**Searching films with (110) faces that contain oxygen for a wanted ionisation energy**

The question was which of 10 films with (110) faces that contain oxygen had an ionisation energy of 4.9 eV, within 0.1 eV. We calculated the ionisation energy one candidate at a time, with LAK in VASP. The crystal structures had been relaxed with PBE before these calculations. The band gap of every candidate was already known from earlier calculations. Here they are.

| candidate | crystal structure | film | band gap (eV) |
|---|---|---|---|
| GdVO4(110) | I4_1/amd | 10.3 Å | 3.10 |
| NaLaO2(110) | I4_1/amd | 10.2 Å | 2.25 |
| Na2HgO2(110) | – | 7 Å, Hg at the surface | 2.36 |
| TaAlO4(110) | C2/m | 7.2 Å | 4.58 |
| Na6HgPb2O6(110) | – | 7 Å, Pb at the surface | 1.45 |
| Y2Si2SeO6(110) | – | 11 Å, Se at the surface | 4.37 |
| NbNO(110) | I4_1md | 5.6 Å | 2.29 |
| Mg2SO(110) | P4/mmm | 19.4 Å | 3.87 |
| MgO(110) | rock salt | 9.0 Å | 2.46 |
| Y2Si2O7(110) | – | 11 Å, O at the surface | 4.61 |

The choice followed earlier results for films with (110) faces that contain oxygen. In these, the ionisation energy was mostly higher where the band gap was larger.

The search began with Mg2SO(110), which gave 5.9 eV. Above the target. A crystal with a smaller band gap was needed. We took GdVO4(110) (3.10 eV), which gave 7.8 eV. The value for GdVO4(110) went the wrong way. Band gap did not explain everything. We kept searching. As the value lies above the target, Na6HgPb2O6(110) is selected, having a smaller band gap of 1.45 eV. It gives 4.5 eV. Below the target. A crystal with a larger band gap was needed. We took NaLaO2(110) (2.25 eV), which gave 3.7 eV. The result for NaLaO2(110) moved away from the target. This went against the rule of thumb. So band gap was not all that counted. The search went on. Since the value falls short, we try MgO(110), whose band gap is larger at 2.46 eV. It gives 5.0 eV. The crystal matched the target. We stopped here.